Task: find the pressure at which Ba2SrTi3O9 (Cmmm) has a mean nearest-neighbour distance of 2.1012 Å (tolerance 0.0030 Å). Method: PBEsol, in GPAW. Restriction: the setting is limited to 0, 5, 10 and 20 GPa.

The first run is at 0 GPa and gives 2.1341 Å. Result so far: too high. Known relation: pressure usually brings the atoms closer together. Next setting accordingly: 5 GPa. Value: 2.1159 Å. The linear estimate is about 9.0 GPa, and the nearest setting available is 10 GPa. It gives 2.0995 Å. 2.0995 Å at 10 GPa is within the tolerance. Search finished after three runs.